### Searching crystals that contain cadmium for a target band gap

We are looking among 9 crystals that contain cadmium for one with a band gap of 0.925 eV, give or take 0.200 eV. Candidates are calculated one by one with HSE06 in Quantum ESPRESSO. The geometries were taken as relaxed with PBEsol, a different method from the one used for these results.

The table gives the mean atomic mass of each candidate, which is known in advance.

```
candidate         structure  mean atomic mass (u)
CdAg2SiS4             I-42m                  60.6
CsCdF3     cubic perovskite                  60.5
Ba2CdWO6              Fm-3m                  66.7
ZnCdB4H16              Cmm2                  10.8
Na2CdSiS4             I-42m                  39.3
Li2CdSiS4             I-42m                  35.3
CdO                wurtzite                  64.2
CdAu2SiS4             I-42m                  82.8
K2CdSiS4              I-42m                  43.4
```

The choice is guided by earlier results for crystals that contain cadmium, where a higher mean atomic mass usually came with a smaller band gap.

The first candidate is K2CdSiS4, and its band gap comes out at 2.554 eV. That is too high, so we move to a crystal with a higher mean atomic mass: Ba2CdWO6, at 66.7 u. It gives 4.036 eV. The result for Ba2CdWO6 moved away from the target, against the rule of thumb, so mean atomic mass is clearly not the whole story. We carry on. Since the value is too high, we try CdAu2SiS4, which has a higher mean atomic mass of 82.8 u. Result: 1.026 eV. This one is within tolerance: CdAu2SiS4 comes out at 1.026 eV against a target of 0.925 eV, found in three runs.